Among 12 crystals of the NiAs type, we are looking for one whose net spin moment per atom is 0.434 μB, to within 0.100 μB. Each candidate is calculated in turn with PBEsol in VASP.

For each candidate, the mean nearest-neighbour distance is already known from earlier calculations. The values are collected in the following table.

| candidate | mean nearest-neighbour distance (Å) |
|---|---|
| FeSb | 2.534 |
| MnN | 2.000 |
| CoCu | 2.455 |
| SmY | 3.560 |
| CrSb | 2.691 |
| GdN | 2.480 |
| FeAs | 2.400 |
| FeS | 2.276 |
| MnP | 2.285 |
| FePd | 2.638 |
| CoPd | 2.599 |
| AlCo | 2.461 |

We can use what earlier results tell us about crystals of the NiAs type. In these, the ones with a larger mean nearest-neighbour distance mostly also have a larger net spin moment per atom, and this steers the search. Starting with CrSb, we find a net spin moment per atom of 1.307 μB. The result is above the target. We therefore move to a smaller mean nearest-neighbour distance and try FeAs (2.400 Å), which gives 0.430 μB. This is the crystal that meets the target, found after two runs.